# The cohesive energy of crystals of space group R-3m and the choice of a candidate

Among 10 crystals of space group R-3m, one with a cohesive energy of 3.188 eV/atom to within 0.060 eV/atom is sought. Each candidate in turn is calculated with Hartree-Fock in VASP 6.6.1. The geometries come from an earlier relaxation with HSE06. The candidates and their known mean atomic masses are as follows.

```
candidate	mean atomic mass (u)
MgGeN2	31.2
ZnCN2	26.4
GaAgO2	52.4
CdCN2	38.1
GaCuS2	49.3
GaCuO2	41.3
AlCuO2	30.6
AlCuS2	38.7
HgCN2	60.2
MgCN2	16.1
```

Since earlier results for crystals of space group R-3m mostly pair a higher mean atomic mass with a lower cohesive energy, the candidates are chosen accordingly.

1. GaCuO2 is taken first, with a result of 2.546 eV/atom.
2. This is too low, so a crystal with a lower mean atomic mass comes next: ZnCN2, with a mean atomic mass of 26.4 u. It gives 2.697 eV/atom.
3. The value falls short of the target, so the search moves to a lower mean atomic mass, taking MgCN2 (16.1 u). Its result is 3.374 eV/atom.

Across three runs, the search narrowed the mean atomic mass of the wanted crystal to the interval from 16.1 u to 26.4 u, as the results and the guiding rule require. The candidate list holds no untried crystal in that interval, and the search ends without a result. The closest value obtained was that of MgCN2, 3.374 eV/atom.